Which pressure brings the lattice parameter c of HfCo5NiGe6 (Cmm2) to 7.67 Å, within 0.01 Å? Calculations with PBEsol, done in VASP 6.6.1, settle this. The available settings are 0, 5, 10 and 15 GPa. No other setting can be run.

Start at 0 GPa. The run gives 7.70 Å.

The value is too high. We know that pressure usually shortens the lattice parameters. So we move to 5 GPa. The result is 7.66 Å. The target 7.67 Å is met within the tolerance. The search ends here.